Calculations with PBE in VASP are used to determine the biaxial strain in the (0001) plane at which the minimum direct gap of CaLiAlF6 (P-31c) equals 7.587 eV, within 0.020 eV. Calculations are available only at the following settings: -1, 0, +1 and +2 %.

The search starts at +2 %, with a result of 7.545 eV. The first run used the extreme setting at one end of the available range, and its value was already too low. Only settings on one side of it could therefore raise the value, and the next run used 0 %, which gave 7.686 eV. A straight line through the last two runs reaches the target at about +1.4 %. The nearest available setting is +1 %, which gives 7.620 eV. The target of 7.587 eV falls between the results for +1 % and +2 %, which are neighbouring settings. Both results miss it by more than the tolerance. The nearest is +1 %, which gives 7.620 eV. On a straight line between the two, the target corresponds to roughly +1.4 %.